## Search among films with (11-20) faces for a target ionisation energy

Goal: find which of 12 films with (11-20) faces has an ionisation energy of 6.11 eV, within 0.05 eV. Candidates are calculated one at a time with PBE in GPAW. Earlier calculations give the following band gap for the candidates:

| candidate | crystal structure | film | band gap (eV) |
|---|---|---|---|
| AlBAs2(11-20) | R3m | 3.7 Å | 1.5 |
| Zn2SeS(11-20) | R3m | 5.9 Å | 2.1 |
| ScInO3(11-20) | R3c | 10.9 Å | 1.9 |
| ZnTe(11-20) | wurtzite | 4.4 Å | 2.7 |
| CsKBr2(11-20) | R-3m | 9.9 Å | 3.8 |
| InBSbP(11-20) | P3m1 | 3.9 Å | 0.9 |
| InSb(11-20) | wurtzite | 7.0 Å | 0.8 |
| CdSnP2(11-20) | R3m | 8.5 Å | 0.6 |
| Sr2ClF3(11-20) | R3m | 6.3 Å | 4.7 |
| Si3Ge2Sn(11-20) | P3m1 | 6.1 Å, H-capped | 1.5 |
| Hg2SeS(11-20) | P3m1 | 6.5 Å | 1.2 |
| GaInAsN(11-20) | P3m1 | 7.4 Å | 0.3 |

Earlier results for films with (11-20) faces show that those with a larger band gap mostly have a higher ionisation energy. This guides the choice.

The first calculation, for InSb(11-20), gives 4.92 eV.

Below target. The next candidate, CsKBr2(11-20), has a larger band gap of 3.8 eV and gives 5.45 eV.

Since the value is too low, we pick Sr2ClF3(11-20), whose band gap is larger at 4.7 eV. The result is 6.13 eV.

That matches the target of 6.11 eV, so this crystal is the one sought. The search ends after three runs.